Among 12 crystals of space group I-4, one is sought whose shear modulus equals 80.6 GPa within 3.0 GPa. Each candidate is calculated in turn with MACE-MPA-0 in MACE.

Values of the mean nearest-neighbour distance for the candidates are known from earlier calculations and are collected below.

| candidate | mean nearest-neighbour distance (Å) |
|---|---|
| CaCu2SnSe4 | 2.5194 |
| SiGe5N8 | 1.8248 |
| Zn4SiSnO8 | 1.8587 |
| MgZnSn2Sb4 | 2.7369 |
| MgZnSi2Sb4 | 2.6478 |
| Be2SiSnP4 | 2.2340 |
| Li2CdSiSe4 | 2.4251 |
| MgZnGe2Sb4 | 2.6962 |
| GaCuBSe4 | 2.2023 |
| NaGa2AgTe4 | 2.7355 |
| Li2GaInS4 | 2.3703 |
| Ge5SnN8 | 1.8782 |

For crystals of space group I-4, earlier results show a general trend: where the mean nearest-neighbour distance is larger, the shear modulus is mostly lower. This trend guides the choice.

1. Starting with MgZnSn2Sb4, the search obtains a shear modulus of 12.4 GPa.
2. Since the result is below the target, a crystal with a smaller mean nearest-neighbour distance is chosen next. This is Ge5SnN8, whose mean nearest-neighbour distance is 1.8782 Å, and its result is 79.0 GPa.

Since this result is within the tolerance of the target value, the search among the candidates is complete.